This entry records a search among 12 crystals that contain calcium for one with a Young's modulus of 92.1 GPa, within 8.0 GPa. Candidates are calculated one after another with PBE, using VASP. Earlier calculations give the following mean nearest-neighbour distance for the candidates:

```
candidate            structure  mean nearest-neighbour distance (Å)
CaSnO3        cubic perovskite                                 2.20
Sr2CaMgC4O12                Pm                                 1.52
CaS                  rock salt                                 2.86
CaTi2PbO6                 Pmm2                                 1.97
SrCaHf2O6                 Cmmm                                 2.18
CaHfO3        cubic perovskite                                 2.22
CaZrSO2                 P4/mmm                                 2.33
CaMg2N2                  P-3m1                                 2.23
Ca2ZrHfS6                   R3                                 2.60
CaHfS3                     R32                                 2.60
CaGe2                   I4/mmm                                 2.87
NaCaLaCl6                 P312                                 2.80
```

Among crystals that contain calcium, a larger mean nearest-neighbour distance has mostly gone with a lower Young's modulus in earlier results. The search uses this to pick the next candidate. CaHfO3 is tried first and gives 236.7 GPa. Too high, so CaS is chosen next for its larger mean nearest-neighbour distance of 2.86 Å. Its result is 97.0 GPa. This crystal is therefore the one that was looked for, and no further candidates need checking.